# Looking through crystals that contain nitrogen for a given effective hole mass

This entry searches 15 crystals that contain nitrogen for one with an effective hole mass of 1.156 mₑ, allowing 0.030 mₑ. I calculate candidates in turn with r2SCAN, using the unnamed plane-wave code. Earlier calculations already give the band gap for every candidate. These values are collected in the following table.

```
candidate	band gap (eV)
AlGa3In2N6 (P31m)	1.7
Al5GaAs3P2N (Cm)	0.4
AlIn2N3 (C2/m)	1.2
ScInN2 (P4/nmm)	0.9
Sc3Al3Ga2B4N12 (P3)	2.2
LaHfNO2 (I2_12_12_1)	2.9
Sc3AlN4 (C2/m)	0.7
YIn2N3 (Cmcm)	0.9
Na3V6N11 (P4bm)	1.0
Al4GaIn7N12 (P3m1)	0.8
YAl4N5 (C2/m)	2.3
YAlGa6N8 (C2/m)	0.6
Y3Sc2AlN6 (C2/m)	0.7
Hf2SN2 (P6_3/mmc)	1.2
Y2Sc3InN6 (Pm)	1.5
```

Among crystals that contain nitrogen, the band gap and the effective hole mass have mostly risen together in earlier results: where the band gap is larger, the effective hole mass is usually larger. The search uses this as a guide.

AlIn2N3 is calculated first and gives 0.468 mₑ. Below target. The next choice is YAl4N5, with a larger band gap of 2.3 eV, giving 0.514 mₑ. The result is below the target. I turn to a crystal with a larger band gap, LaHfNO2 (2.9 eV), which gives 1.158 mₑ. That matches the target of 1.156 mₑ, and the search stops after three runs.